Screening crystals of three elements for a target Drude plasma energy

Here we look for a crystal among 12 crystals of three elements with a Drude plasma energy of 3.44 eV, within 0.10 eV, calculating the Drude plasma energy with PBE in GPAW 26.7.0 candidate by candidate.

The Fermi velocity of each candidate comes from earlier calculations and is collected in the following table.

```
candidate          mean Fermi velocity (×10⁵ m/s)
LiAg2Ge (Heusler)                           9.779
TaNbGe (P3m1)                               4.069
ZrTiC (R3m)                                 3.161
TaPtRu2 (Heusler)                           2.876
TiMoN (R3m)                                 3.637
TaWC (P3m1)                                 6.568
NaLi2Pb (Heusler)                           6.381
TiTaGe2 (P4/mmm)                            3.954
NbWMo2 (Heusler)                            6.871
LiGa2Rh (Heusler)                           7.876
ZrWC2 (P-6m2)                               4.864
ScInCu2 (Heusler)                           6.036
```

Among crystals of three elements, a higher Fermi velocity has mostly gone with a higher Drude plasma energy in earlier results. That is a useful guide for picking the next candidate. The search starts with TaWC, which gives 5.63 eV. Too high. Moving to a lower Fermi velocity, the next choice is ZrTiC (3.161 ×10⁵ m/s), which yields 3.51 eV. The result falls within the tolerance, so this crystal is the answer and no more candidates need checking.